The task is to find the biaxial strain in the (001) plane that brings the band gap of Si2GeSnO8 (P2/m) to 2.318 eV, within 0.010 eV, with LDA calculations in SIESTA. The crystal structures had been relaxed beforehand with PBEsol. No settings other than -0.75, 0, +0.75 and +1.5 % were accessible to the calculations.

A first calculation at 0 % gives 2.215 eV. With the value too low and only one run so far, a second run at +0.75 % is needed. It yields 2.121 eV.

Drawn through the last two runs, a straight line meets the target at about -0.82 %. The next run is at -0.75 %, the nearest setting, and gives 2.322 eV. With this value inside the tolerance, no further runs are needed.